We seek the biaxial strain in the (0001) plane that brings the in-plane stress of WMoSe2S2 (P3m1) to 2.5 GPa. The tolerance is 0.3 GPa. Calculations use PBE+D3(BJ) in VASP. Calculations are available only at -1, -0.5, +0.5 and +1 %.

The first run, at -1 %, gives -2.7 GPa. Because more stretching needs more tensile stress, a result that is too low points to +0.5 %. That setting gives 1.3 GPa.

A straight line through the last two points meets the target near +0.95 %. We take +1 %, the nearest setting, which gives 2.5 GPa. The result lies within the tolerance. The search ends after three runs.